Which of the crystals of space group Imm2 that contain phosphorus has the wanted band gap?

The aim here is to find, among 11 crystals of space group Imm2 that contain phosphorus, one with a band gap of 0.457 eV to within 0.040 eV. Each candidate is calculated in turn using HSE06 in VASP 6.6.1. We used crystal structures relaxed earlier with PBE.

The mean atomic mass is already known for each candidate and is listed below.

```
candidate  mean atomic mass (u)
AlIn2P3                      58
Al2GaAs2P                    51
Al3As2P                      44
Ga3As2P                      65
Al2InAs2P                    58
Ga2InAs2P                    73
TiSnP2N6                     31
Al5SbAs3P                    51
AlIn2AsP2                    66
In3SbP2                      88
GaIn2P3                      65
```

Earlier results for crystals of space group Imm2 that contain phosphorus show that those with a higher mean atomic mass mostly have a smaller band gap, which helps guide the choice here. Our first calculation, for Ga3As2P, yields 1.526 eV. That is too high, so we turn to a crystal with a higher mean atomic mass: In3SbP2, whose mean atomic mass is 88 u. It gives 0.485 eV. So this crystal is the one sought, found in two runs.